Selecting from crystals that contain sodium by minimum direct gap

Among 11 crystals that contain sodium, one with a minimum direct gap of 1.508 eV is sought. The tolerance is 0.100 eV. Candidates are calculated one after another with PBEsol in GPAW. Before these calculations, all structures were relaxed with PBE.

The following table gives the mean atomic mass of each candidate, known beforehand.

| candidate | mean atomic mass (u) |
|---|---|
| Ba2NaLiP2 (P-62m) | 61.09 |
| KNaNbSbO6 (F-43m) | 37.27 |
| NaLiNbSbS6 (R3) | 43.70 |
| NaS (P6_3/mmc) | 27.52 |
| NaLiNb2O6 (Cmmm) | 31.17 |
| KNaP2O6 (R3) | 22.00 |
| Na4ZrCO6 (C2) | 24.27 |
| Na2Te (Pnma) | 57.86 |
| Na2ZnS2 (P2_1/c) | 35.10 |
| Na3HF2 (C2/m) | 18.00 |
| Na2SnPbI6 (P4/m) | 113.33 |

The choice of candidates is guided by earlier results. For crystals that contain sodium, those with a higher mean atomic mass mostly have a smaller minimum direct gap. The first candidate is KNaNbSbO6. Its minimum direct gap comes out as 2.261 eV. The target is lower than this. A higher mean atomic mass is needed. Na2Te, with 57.86 u, yields 1.553 eV. At 1.553 eV, Na2Te is within the tolerance. The search stops here.